Determination of the pressure that gives SrSnBr4 (P4/nmm) the required lattice parameter a

Calculations with rVV10 in the unnamed plane-wave code are carried out at several settings of pressure in order to determine where the lattice parameter a of SrSnBr4 (P4/nmm) reaches 5.503 Å, within 0.010 Å. Calculations are available only at the following settings: 0, 1, 2, 3 and 4 GPa.

A first calculation is carried out at 2 GPa. It gives 5.547 Å.

At this stage the result is too high. It is known that pressure usually shortens the lattice parameters. The search therefore moves to 4 GPa, where the calculated value is 5.458 Å.

From the last two points, a linear estimate puts the target at roughly 3.0 GPa. Using 3 GPa, the nearest available setting, the calculation gives 5.500 Å.

This is sufficiently close to 5.503 Å, and the search concludes at this point.

For reference, all runs described above are summarised below in chronological order.

```
pressure (GPa)  a (Å)
2               5.547
4               5.458
3               5.500
```